Which of the crystals that contain indium has the required band gap?

Worked exercise: from a list of 11 crystals that contain indium, identify one with a band gap of 1.68 eV, give or take 0.07 eV. The calculations use RPBE in GPAW and are done one by one. Before these calculations were made, each structure was relaxed using PBE. The table lists the candidates together with their mean atomic masses, which are already known.

\begin{tabular}{lr}
\hline
candidate & mean atomic mass (u) \\
\hline
YSc2InN4 (Cmmm) & 43.71 \\
Sc2InN3 (Immm) & 41.13 \\
Sc2AlInO6 (R3) & 32.77 \\
Ga4In2Sb3As2P (Pm) & 87.89 \\
In2SbAs (P-4m2) & 106.58 \\
In2GeTe2S2 (I-4m2) & 88.80 \\
GaIn3O6 (R3) & 51.02 \\
In3Ag4Sn (Pmm2) & 111.83 \\
Al5In3N8 (Cm) & 36.96 \\
LiInS2 (R3m) & 46.47 \\
LiInS2 (P3m1) & 46.47 \\
\hline
\end{tabular}

In earlier results for crystals that contain indium, those with a higher mean atomic mass have mostly had a smaller band gap, so we choose candidates with this in mind. For the first candidate, In3Ag4Sn, we obtain a band gap of 0.00 eV. To bring the value up, we move to GaIn3O6, whose mean atomic mass of 51.02 u is lower. Its result is 1.24 eV. Since the value is too low, we choose Sc2InN3, with a lower mean atomic mass of 41.13 u, and obtain 1.22 eV. Contrary to the rule of thumb, Sc2InN3 takes us further from the target. Clearly the mean atomic mass does not settle the matter alone, and we continue. Since the value is too low, we choose Sc2AlInO6, with a lower mean atomic mass of 32.77 u, and obtain 3.72 eV. Drawing a straight line through the two most recent results, we expect the target near a mean atomic mass of 39.59 u. The closest remaining candidate is Al5In3N8, at 36.96 u, which yields 1.71 eV. This is the crystal that meets the target of 1.68 eV, and we stop after five runs.